### Rb2LuYMg8Sb8 (C2/m): the biaxial strain in the (001) plane that gives a wanted strain normal to the plane

Question: which biaxial strain in the (001) plane gives Rb2LuYMg8Sb8 (C2/m) a strain normal to the plane of -1.38 %, to within 0.10 %? Runs with VASP at the PBEsol level settle it. The possible settings are -2, -1, +1 and +2 %, and no others.

At +1 %, the starting value is -0.72 %.

With the value too high and given that a crystal that is stretched in a plane usually gets thinner across it, the search continues at +2 %: -1.43 %.

The target, -1.38 %, is met within tolerance, and the search ends.